The pressure is sought at which HfTiMo2 (P2/m) has a lattice parameter c of 5.316 Å within 0.003 Å. Each run is a PBEsol calculation in GPAW. The choice of setting is restricted to 0, 1.5, 3, 4.5 and 6 GPa.

First run: 0 GPa, with 5.368 Å. With the value too high and given that pressure usually shortens the lattice parameters, the next run uses 3 GPa. It gives 5.334 Å. The last two runs, joined by a straight line, reach the target at about 4.6 GPa. The run at 4.5 GPa, the nearest setting, yields 5.318 Å. The result is within the tolerance, so the search stops here, after three runs.